We ask at which thickness of a film with (110) faces the surface energy of Mg2ZnCdO4 (P4mm) reaches 0.58 J/m², within 0.01 J/m². We answer this with PBE calculations in GPAW. Calculations are available only at 4.4, 6.6, 8.9 and 11.1 Å.

We start at 4.4 Å. This gives 0.64 J/m². The opening run, at an extreme setting, returns too high a value. This leaves settings on one side only. With 8.9 Å, the result is 0.54 J/m². The results at 4.4 Å and 8.9 Å bracket the target. The next run uses 6.6 Å, between the two. This yields 0.58 J/m². This agrees with the target within the tolerance, and the search ends.